# Selecting from crystals that contain magnesium by elastic constant C11

Which of 10 crystals that contain magnesium has an elastic constant C11 of 64 GPa, within 3 GPa? The elastic constant C11 is calculated for one candidate at a time with SevenNet-0 in SevenNet.

Known values of mean nearest-neighbour distance, from earlier calculations, are collected in the table below for all candidates.

\begin{tabular}{lrr}
\hline
candidate & structure & mean nearest-neighbour distance (Å) \\
\hline
MgHg2SeS2 & P3m1 & 2.57 \\
MgAl2S4 & spinel & 2.43 \\
Mg2CdAg & Heusler & 2.96 \\
Li2Mg2PN & R3m & 2.27 \\
MgS & wurtzite & 2.46 \\
Sr3MgO4 & P4/mmm & 2.32 \\
RbMgF3 & cubic perovskite & 2.24 \\
Mg2CdAu & Heusler & 2.93 \\
MgPd2Sn2 & P4/nmm & 2.76 \\
MgCd3Te2Se2 & P3m1 & 2.72 \\
\hline
\end{tabular}

Guiding the choice is a trend seen in earlier results for crystals that contain magnesium: a larger mean nearest-neighbour distance mostly goes with a lower elastic constant C11.

First comes MgAl2S4, whose elastic constant C11 comes out as 102 GPa.

This is too high, so a crystal with a larger mean nearest-neighbour distance comes next: MgCd3Te2Se2, whose mean nearest-neighbour distance is 2.72 Å. It gives 51 GPa.

According to a straight line through the last two results, the target corresponds to a mean nearest-neighbour distance near 2.65 Å. MgHg2SeS2, whose mean nearest-neighbour distance of 2.57 Å is closest among those left, yields 64 GPa.

The target of 64 GPa is met within the tolerance by this crystal, and no further candidates are needed.